Out of 8 rhodium-doped crystals, the search looks for one with a change in volume per atom of 0.9 % ± 0.2 %. Each candidate is calculated in turn with r2SCAN+rVV10 in the unnamed code. The table below lists, for each candidate, the distance to the site's neighbours obtained in earlier calculations.

```
candidate,crystal structure,defect,mean distance to neighbours (Å)
HgTe,zinc blende,"Rh-doped, cell of 32 atoms",2.550
ZrO2,P4_2/nmc,"Rh-doped, cell of 48 atoms",1.983
GeSe,Pnma,"Rh-doped, cell of 32 atoms",2.529
InSe,P6_3/mmc,"Rh-doped, cell of 32 atoms",2.599
SnS2,P6_3mc,"Rh-doped, cell of 24 atoms",2.389
GaN,wurtzite,"Rh-doped, cell of 36 atoms",2.058
WN,WC type,"Rh-doped, cell of 36 atoms",2.351
FeNi3,Cu3Au type,"Rh-doped, cell of 32 atoms",2.508
```

Earlier results for rhodium-doped crystals show that those with a larger distance to the site's neighbours mostly have a smaller change in volume per atom. This guides the choice of the next candidate.

The first candidate is Rh-doped WN, with a change in volume per atom of 0.5 %.

Since the result is below target, Rh-doped GaN is chosen for its smaller distance to the site's neighbours of 2.058 Å. It gives 1.1 %.

As the result falls within the tolerance, this crystal is the one the search was for.